The shear strain between [001] and [010] required for a chosen band gap in Al2Ga3InAs6 (C2)

Question: at which shear strain between [001] and [010] does the band gap of Al2Ga3InAs6 (C2) reach 1.151 eV, within 0.010 eV? We answer it with calculations using GLLB-SC in GPAW 26.7.0. The crystal structures were relaxed beforehand with PBE, a different method from the one used here. The available settings are 0, +1.8, +3.6 and +5.4 %. There are no runs at any other setting.

The first run is at +3.6 % and gives 0.979 eV.

+5.4 % next, since the result is too low and a single run shows no direction. It gives 0.871 eV.

A straight line through the last two runs reaches the target at about +0.7 %. The nearest available setting is 0 %, which gives 1.152 eV.

That is close enough to 1.151 eV, within the tolerance, so the search ends after three runs.